Worked example: the pressure at which Al6CuIr (P-6m2) reaches a given mean nearest-neighbour distance

Here the pressure is varied until the mean nearest-neighbour distance of Al6CuIr (P-6m2) lies within 0.003 Å of 2.480 Å. Every run uses PET-MAD-S 1.6 and the program UPET 0.3.1. It should be borne in mind that the computations are limited to 0, 2.5, 5 and 10 GPa.

Starting at 0 GPa, the result is 2.495 Å.

It is known that pressure usually brings the atoms closer together. With the present result too high, that points us towards 2.5 GPa, and the calculation there gives 2.478 Å.

The value is now close enough to 2.480 Å, and no further runs are needed.